The task is to find the share of Sb replaced by As that puts the volume per atom of TiCoSb (half-Heusler) at 15.324 Å³, with a tolerance of 0.100 Å³. We calculate with PBE, using the unnamed plane-wave code. The available settings are 0, 25, 50, 75 and 100 %. There are no runs at any other setting.

We start at 25 %. That gives 16.482 Å³.

75 % next, since the result is too high and a single run shows no direction. It gives 15.307 Å³. Inside the tolerance. The search finishes after two runs.